The task was to find which of 11 crystals of space group F-43m that contain gold had a density of 7.73 g/cm³, within 0.20 g/cm³. The density was calculated with PET-OMat-S in UPET for one candidate at a time. For all candidates, the mean atomic mass was available in advance, as listed in the following table.

\begin{tabular}{lr}
\hline
candidate & mean atomic mass (u) \\
\hline
LiMgAuPd & 84 \\
Au5Sn & 184 \\
Ni2AuSn & 108 \\
Li2GaAu & 70 \\
LiInCuAu & 96 \\
LiTlCuAu & 118 \\
LiAlCuAu & 74 \\
MnInNiAu & 106 \\
LiGaCuAu & 84 \\
LiScAuSn & 92 \\
LiInAuSn & 109 \\
\hline
\end{tabular}

The choice of the next candidate followed earlier results for crystals of space group F-43m that contain gold, in which a higher mean atomic mass was mostly accompanied by a higher density.

1. First, Au5Sn was calculated, giving a density of 15.08 g/cm³.
2. Since the value was too high, the next candidate had a lower mean atomic mass. This was LiMgAuPd, with a mean atomic mass of 84 u, and it gave 8.53 g/cm³.
3. With the result too high, we chose LiAlCuAu, whose mean atomic mass of 74 u was lower. Its calculation gave 8.64 g/cm³.
4. Against expectation from the rule of thumb, the value for LiAlCuAu moved away from the target, so other factors besides mean atomic mass played a part. The search was continued. Because the last result was too high, Li2GaAu, with a lower mean atomic mass of 70 u, was calculated next and gave 7.68 g/cm³.

This was the crystal we had been looking for, and the search ended there.